Aim: find which of 11 crystals that contain sulfur reaches a Young's modulus of 73 GPa, give or take 2 GPa. Method WC, program SIESTA, one crystal at a time.

Earlier calculations give the following formation energy for the candidates:

```json
[
  {"candidate": "Sn2SeS3 (R-3m)", "formation energy (eV/atom)": -0.486},
  {"candidate": "ZnSnS2 (R-3m)", "formation energy (eV/atom)": -0.625},
  {"candidate": "CdHgSeS (P3m1)", "formation energy (eV/atom)": -0.424},
  {"candidate": "Hg2SeS (R-3m)", "formation energy (eV/atom)": -0.271},
  {"candidate": "Zn3Cd2Se2S3 (R3m)", "formation energy (eV/atom)": -0.634},
  {"candidate": "InAgS2 (R-3m)", "formation energy (eV/atom)": -0.447},
  {"candidate": "Hg4Te3S (P-43m)", "formation energy (eV/atom)": -0.182},
  {"candidate": "Pb2SeS (R-3m)", "formation energy (eV/atom)": -0.625},
  {"candidate": "Zn6Te3Se2S (P31m)", "formation energy (eV/atom)": -0.448},
  {"candidate": "Hg3TeS2 (I-4m2)", "formation energy (eV/atom)": -0.234},
  {"candidate": "Pb3Te2S (P-3m1)", "formation energy (eV/atom)": -0.466}
]
```

Earlier results for crystals that contain sulfur show that those with a higher formation energy mostly have a lower Young's modulus. I use this to choose the next candidate. I begin with Hg4Te3S and get 44 GPa. Below target, so I go to Pb3Te2S, with a lower formation energy of −0.466 eV/atom, and get 72 GPa. That is the one. I stop here.